**A crystal with a target surface energy among films with (11-20) faces**

The aim is to find which of 13 films with (11-20) faces has a surface energy of 2.346 J/m², within 0.080 J/m². The surface energy is calculated for one candidate at a time, with PET-OMAD-S in UPET.

The mean nearest-neighbour distance of each candidate is known from earlier calculations. The following table lists these values.

| candidate | crystal structure | film | mean nearest-neighbour distance (Å) |
|---|---|---|---|
| PdSb(11-20) | NiAs type | 6.1 Å | 2.6517 |
| Al2B3As5(11-20) | R3m | 7.2 Å | 2.1232 |
| GaInAsP(11-20) | P3m1 | 4.1 Å | 2.3830 |
| Ga2Te3(11-20) | R-3m | 8.1 Å | 2.6193 |
| MgCdTe2(11-20) | R3m | 4.6 Å | 2.7320 |
| Y2ScInN4(11-20) | R-3m | 5.0 Å | 2.1810 |
| NbN(11-20) | NiAs type | 8.9 Å | 2.1162 |
| MgCdSe2(11-20) | P3m1 | 8.5 Å | 2.5457 |
| SnPbSe2(11-20) | R-3m | 4.3 Å | 2.7551 |
| Ti3AlN4(11-20) | P3m1 | 6.4 Å | 1.8814 |
| CdHgSeS(11-20) | R3m | 6.5 Å | 2.5135 |
| InBSbN(11-20) | P3m1 | 7.2 Å | 1.8197 |
| MgSnN2(11-20) | P3m1 | 5.1 Å | 2.0044 |

Earlier results for films with (11-20) faces show that those with a larger mean nearest-neighbour distance mostly have a lower surface energy. This guides the choice of candidates.

The search starts with NbN(11-20), which gives 2.526 J/m². Since the result lies above the target, a crystal with a larger mean nearest-neighbour distance is taken next: Y2ScInN4(11-20), at 2.1810 Å, which gives 2.343 J/m². This value is within the tolerance. The search thus ends after two runs with this crystal.